Finding the biaxial strain in the (010) plane at which MgZn3O4 (Amm2) reaches a set mean nearest-neighbour distance

I want the biaxial strain in the (010) plane at which MgZn3O4 (Amm2) has a mean nearest-neighbour distance of 1.9139 Å, to within 0.0010 Å. The runs are PET-MAD-S 1.6 calculations in UPET. Runs are possible at -3.6, -2.4, -1.2 and 0 % only, so I have to work with those points.

At 0 % the first run gives 1.9397 Å. Stretching a crystal usually moves its atoms apart. With the current value too high, that points me to -1.2 %, and the run there gives 1.9311 Å. From a straight line through the last two runs the target should lie at about -3.6 %. At -3.6 %, the closest I can use, I get 1.9140 Å. This is close enough to 1.9139 Å, and the search ends.